Runs with PBEsol in VASP were made to find the pressure at which P3N5 (Imm2) had a minimum direct gap of 3.101 eV, within 0.006 eV. Runs were possible only at the following settings: 0, 2, 4 and 6 GPa.

The first run, at 2 GPa, gave 3.142 eV. Being too high, the first result alone did not indicate which way to move. A second run at 4 GPa gave 3.099 eV. The tolerance was met at this point, and the search ended.